## Search among crystals that contain niobium for a given density

Task: among 12 crystals that contain niobium, find one with a density of 4.694 g/cm³, within 0.200 g/cm³. Method: r2SCAN+rVV10. Program: the unnamed code. One candidate per run. The mean atomic mass is already known for each candidate:

| candidate | structure | mean atomic mass (u) |
|---|---|---|
| Ti3NbMn4 | Fmmm | 57.0 |
| Nb6PbO16 | Amm2 | 44.4 |
| NbCrW2N4 | P3m1 | 71.1 |
| NbPbO3 | cubic perovskite | 69.6 |
| NbSi2 | P6_222 | 49.7 |
| Nb4WCN4 | R3m | 62.4 |
| SrNbO3 | cubic perovskite | 45.7 |
| Nb2V2CN3 | P4mm | 42.7 |
| Nb4Cu2O11 | C2/m | 39.7 |
| NbSb5O6 | I4/mmm | 66.5 |
| BaNb2Al2Pb3O12 | I4mm | 59.5 |
| Sr2NbBiO6 | Pmm2 | 57.3 |

For crystals that contain niobium, earlier results link mean atomic mass and density. A higher mean atomic mass mostly comes with a higher density. The choice below follows this. First candidate: NbSb5O6. Its density comes out at 6.771 g/cm³. The last result is too high, so the search moves to a lower mean atomic mass. Sr2NbBiO6 (57.3 u) gives 5.763 g/cm³. A straight line through the last two results puts the target at a mean atomic mass of about 47.5 u. Of the candidates left, SrNbO3 comes nearest with 45.7 u, and it gives 5.810 g/cm³. The result of SrNbO3 contradicts the rule of thumb. It lies further from the target. The mean atomic mass is not the only factor. The search goes on. With the result above the target, we turn to a lower mean atomic mass. The candidate Nb4Cu2O11 has a mean atomic mass of 39.7 u and gives 4.824 g/cm³. It meets the target of 4.694 g/cm³ within the tolerance. The search stops after four runs.